Crystals of space group R-3m that contain tellurium screened by minimum direct gap

Which of 13 crystals of space group R-3m that contain tellurium had a minimum direct gap of 0.377 eV, to within 0.070 eV, was determined by calculating one candidate at a time with LDA in CP2K. The candidates and their known values of mean atomic mass were as follows.

| candidate | mean atomic mass (u) |
|---|---|
| PbBi2Te4 | 162.2 |
| Pb5Te4Se | 162.5 |
| Mg7Te6Se | 72.5 |
| KLaTe2 | 108.3 |
| CsLaTe2 | 131.8 |
| Pb2TeS | 143.5 |
| NaLaTe2 | 104.3 |
| Bi2Te3 | 160.2 |
| Pb2TeSe | 155.2 |
| KScTe2 | 84.8 |
| GeBi2Te4 | 143.0 |
| Ge2Pb3Te5 | 140.5 |
| KYTe2 | 95.8 |

Since earlier results for crystals of space group R-3m that contain tellurium had mostly paired a higher mean atomic mass with a smaller minimum direct gap, this relation was used to pick the next candidate. The search started with Ge2Pb3Te5, for which the result was 0.503 eV. The value lay above the target. Pb2TeS, with a higher mean atomic mass of 143.5 u, was calculated next and gave 0.286 eV. The result fell short of the target, and GeBi2Te4, whose mean atomic mass was 143.0 u, was chosen for its lower mean atomic mass. It gave 0.417 eV. This crystal met the tolerance, and the search stopped after three runs.